**Search over biaxial strain in the (110) plane for a set mean nearest-neighbour distance of GaCuSe2 (I-42d)**

The task is to find the biaxial strain in the (110) plane for which the mean nearest-neighbour distance of GaCuSe2 (I-42d) equals 2.423 Å, allowing 0.002 Å. Runs are done with HSE06 in VASP 6.6.1. Only -1.6, -0.8, 0, +0.8 and +1.6 % can be run, and nothing else is available.

The first calculation, at 0 %, comes out at 2.429 Å. -0.8 % next, because the value is too high and stretching a crystal usually moves its atoms apart. Result: 2.420 Å. Search ended without a match. The target (2.423 Å) falls between the results for -0.8 % and 0 %, which are adjacent settings, yet both are outside tolerance. -0.8 % comes nearest with 2.420 Å. Linear interpolation puts the target at roughly -0.53 %.